The search covers 11 crystals that contain oxygen, with a target elastic constant C33 of 190.67 GPa and a tolerance of 8.00 GPa. Calculations are made with SevenNet-l3i5 in SevenNet, one candidate at a time.

The table below lists the formation energy of every candidate, as obtained in earlier calculations.

```
candidate   structure  formation energy (eV/atom)
KBe2BH2O3         R32                     -1.7540
Ba2TiRuO6      P4/mmm                     -2.4028
In2O3            R-3c                     -1.5626
Gd8SeS3O8       P-3m1                     -3.1304
CdCu2O3          P3m1                     -0.5482
Ba2TaAlO6      P4/mmm                     -2.9370
PbSb2O6            R3                     -1.1771
Rb3K3Au2O2      P-4m2                     -0.7412
In2CdSiO6         R-3                     -1.6844
Ba2YNbO6       P4/mmm                     -2.9320
Y2AlGaO6        P-6m2                     -2.9619
```

In choosing among the candidates, use is made of the observation that, for crystals that contain oxygen, a higher formation energy mostly goes with a lower elastic constant C33. First, In2CdSiO6 is calculated. Its elastic constant C33 is 223.39 GPa. The result is too high. In2O3, whose formation energy is higher at -1.5626 eV/atom, follows and gives 194.33 GPa. This crystal is therefore the one that was sought, and the search ends.